The question here is at which biaxial strain in the (001) plane the strain normal to the plane of TaCo3Ru3W (P4mm) reaches 1.14 %, to within 0.20 %. We answer it with revTPSS calculations in VASP 6.6.1. Only a fixed set of settings is available for the runs, namely -1.5, -0.75, +0.75 and +1.5 %.

Our first calculation is at +1.5 %. The result is −1.64 %.

The result so far is too low. Since a crystal that is stretched in a plane usually gets thinner across it, the next setting should lie on the side that corrects this, so we ran +0.75 %, which gave −0.82 %.

From a linear estimate based on the last two runs, about −1.04 % should reach the target. The closest setting available is −0.75 %, giving 0.81 %.

We are closer but not there yet. Continuing in the same direction to −1.5 %, we find 1.60 %.

Neither −1.5 % nor −0.75 % gives a result within the tolerance, although the target of 1.14 % lies between them and they are neighbours among the available settings. We therefore take −0.75 % as the closest, with 0.81 %. If the result changed linearly between the two, the target would be reached at about −1.06 %.